Calculations with rigid-ion Morse in LAMMPS 22 Jul 2025 are used to determine the strain along [001] under uniaxial stress at which the volume per atom of SiGeO4 (Cmmm) equals 8.834 Å³, within 0.005 Å³. The settings at which a calculation may be performed are restricted to -1.2, 0, +1.2 and +2.4 %.

The first run, at 0 %, gives 8.868 Å³. The next setting is fixed by the observation that stretching a crystal usually gives it more volume. As the present value is too high, the run is made at -1.2 %. It gives 8.836 Å³. The result agrees with the target within the tolerance, so the search is stopped after two runs.